## Finding the biaxial strain in the (001) plane that gives C (diamond) the wanted band gap

The question was at which biaxial strain in the (001) plane the band gap of C (diamond) comes to 3.77 eV, within 0.02 eV. I answered it by calculations with PBE in Quantum ESPRESSO. Please keep in mind that the runs are restricted to -3, -2, -1 and 0 %.

The starting point was 0 %, where the result was 4.14 eV. With the extreme setting of the first run giving too high a result, every remaining candidate lay on a single side of it. Of these, -1 % was tried next, and the calculation returned 4.02 eV.

The last two runs, joined by a straight line, suggest about -3.1 %. At -3 %, the nearest setting available, the result was 3.76 eV. With this result the target is met within the tolerance, after three runs.